## A search of crystals that contain germanium by volume per atom

I used PBE+U in VASP to find which of 12 crystals that contain germanium reaches a volume per atom of 11.49 Å³. The tolerance was 0.50 Å³, and each run covered one candidate.

The mean atomic mass is already known for each candidate. Here it is:

```
candidate	mean atomic mass (u)
Eu2Co4Si3Ge (P4mm)	70
Gd2Co3Ge5 (Ibam)	85
Eu3Ru2Ge3 (Cmcm)	109
Gd2CuGe2O8 (Cm)	50
MnFe3GeO7 (P6_3)	34
CaEu2Al3Ge3 (P6_3/mmc)	71
Ba3Ni2Ge4O14 (C2)	45
Eu2Zn15Ge2 (R-3m)	75
SrCrGe3O9 (Cc)	36
Sr2CrGe2O8 (P4bm)	38
ZnNiGe2O6 (C2/c)	37
Gd3PtGe2 (Pnma)	135
```

Earlier results for crystals that contain germanium show that those with a higher mean atomic mass mostly have a larger volume per atom. I used that to choose among the candidates.

The first candidate is Gd2CuGe2O8. Its volume per atom comes out as 12.83 Å³. The result is above the target. I moved to a crystal with a lower mean atomic mass, ZnNiGe2O6 with 37 u. It comes out at 11.46 Å³. That matches the target of 11.49 Å³. The search ends with this crystal, after two runs.